## Choice of the pressure for a wanted minimum direct gap in LiGe2BiO6 (P4/mmm)

For LiGe2BiO6 (P4/mmm), a minimum direct gap of 1.457 eV is wanted, within 0.040 eV. The pressure that gives it is found from LDA calculations in GPAW 26.7.0. For the structures, an earlier relaxation with PBE was used. Calculations can be carried out at 0, 3, 6, 9 and 12 GPa, and at no other settings.

First, 9 GPa is tried. It gives 2.075 eV. The value is too high. Which way to go cannot be told from one run. A second run at 3 GPa gives 1.675 eV.

From a linear estimate, the target is expected near −0.3 GPa. So 0 GPa is used, as the closest setting. The result is 1.463 eV. This is within the tolerance, and the search ends.

The following table shows all runs described so far. Earlier runs are placed first.

| pressure (GPa) | minimum direct gap (eV) |
|---|---|
| 9 | 2.075 |
| 3 | 1.675 |
| 0 | 1.463 |